## Finding the strain along [110] under uniaxial stress that gives TiAl (P4/mmm) a chosen volume per atom

This protocol describes a search for the strain along [110] under uniaxial stress at which the volume per atom of TiAl (P4/mmm) equals 15.870 Å³ within 0.008 Å³. All runs use PBEsol in VASP. The runs can only be carried out at the following settings: -1, 0, +1 and +2 %.

The first run, at 0 %, gives 15.766 Å³. Known from physics: stretching a crystal usually gives it more volume. With the current value too low, the search moves to +2 % and obtains 15.875 Å³. Since this value is within the tolerance, we stop here, after two runs. By interpolation between the runs, the setting for exactly 15.870 Å³ is about +1.91 %.